Tuning the elastic constant C12 of MgGeN2 (P3m1) by biaxial strain in the (0001) plane

At what biaxial strain in the (0001) plane is the elastic constant C12 of MgGeN2 (P3m1) equal to 79.0 GPa, within 2.0 GPa? We answer with PBEsol runs in Quantum ESPRESSO. We may compute the crystal at -3, -1.5, 0, +1.5 and +3 % and at no other setting.

The first run, at 0 %, gives 96.9 GPa.

Too high. A single run does not tell the direction, so we try -1.5 % as well and get 112.0 GPa.

A straight line through the last two runs reaches the target at about +1.8 %. The nearest available setting is +1.5 %, which gives 83.8 GPa.

Right direction, but not far enough. Going on to +3 % gives 72.1 GPa.

No setting meets the tolerance. The target 79.0 GPa lies between the results for the neighbours +1.5 % and +3 %, but neither is close enough. The nearer is +1.5 %, with 83.8 GPa, and a straight line between the two reaches 79.0 GPa at about +2.1 %.